Which of the crystals of the CsCl type comes closest to the wanted maximum zone-centre phonon frequency without LO shift

The question here is which of 8 crystals of the CsCl type has a maximum zone-centre phonon frequency without LO shift of 247 cm⁻¹, within 6 cm⁻¹, where the maximum zone-centre phonon frequency without LO shift is calculated with PET-OMat-S in UPET 0.3.1 one candidate at a time. Below is the volume per atom of every candidate as obtained in earlier calculations.

```
candidate,volume per atom (Å³)
ThSb,28.823
CoW,13.575
AlCu,13.178
ZrIn,22.471
SrHg,32.303
CuRh,13.095
CaHg,27.472
BaHg,37.674
```

Earlier results for crystals of the CsCl type show that those with a larger volume per atom mostly have a lower maximum zone-centre phonon frequency without LO shift, and this guides which candidate to try next.

For SrHg, the first candidate, the calculation yields 82 cm⁻¹.

Because the result is too low, we choose AlCu next, whose volume per atom of 13.178 Å³ is smaller. Its value is 246 cm⁻¹.

With this result the search is complete, as this crystal is the one we set out to find.